## Matching a target band gap within a set of crystals that contain magnesium

Among 10 crystals that contain magnesium, we look for a band gap of 2.225 eV, give or take 0.100 eV. The candidates are calculated one after another using PBEsol in GPAW. Structural relaxation was done in a separate step with PBE, ahead of these calculations.

We already have the mean atomic mass for all candidates, as listed below.

| candidate | mean atomic mass (u) |
|---|---|
| Mg5ZnO6 (Cmmm) | 23.57 |
| MgCu2PbTe4 (I-4) | 108.62 |
| MgAs2H4O8 (P-1) | 20.41 |
| CaMg4Sc (P-6m2) | 30.38 |
| MgGeO3 (C2/c) | 28.99 |
| MgZn2SbP (P4mm) | 61.56 |
| MgS (rock salt) | 28.18 |
| BaSrMg4Bi4 (P-3m1) | 115.81 |
| MgTiO3 (R3m) | 24.03 |
| MgTaNbO6 (P4_2nm) | 43.79 |

In earlier results for crystals that contain magnesium, mean atomic mass and band gap mostly move in opposite directions: a higher mean atomic mass tends to mean a smaller band gap.

We start with MgAs2H4O8, whose band gap comes out as 3.429 eV. That is too high, so the next candidate should have a higher mean atomic mass: MgTaNbO6, with 43.79 u. It gives 2.225 eV. With this result within the tolerance, we have found our crystal after two runs in total.